We want to know at which pressure the lattice parameter c of NaScO2 (R-3m) comes to 16.1102 Å, allowing a deviation of 0.0300 Å. Calculations with PET-OMat-S in UPET give the answer. Keep in mind that the settings are fixed in advance. Only 0, 2, 4 and 8 GPa can be used.

The first run, at 0 GPa, gives 16.4204 Å. To correct a value that is too high, we use the fact that pressure usually shortens the lattice parameters. This leads to 2 GPa, and the run gives 16.2608 Å. A straight line through the last two runs reaches the target at about 3.9 GPa. The nearest available setting is 4 GPa, which gives 16.1167 Å. That is close enough to 16.1102 Å, and no further runs are needed.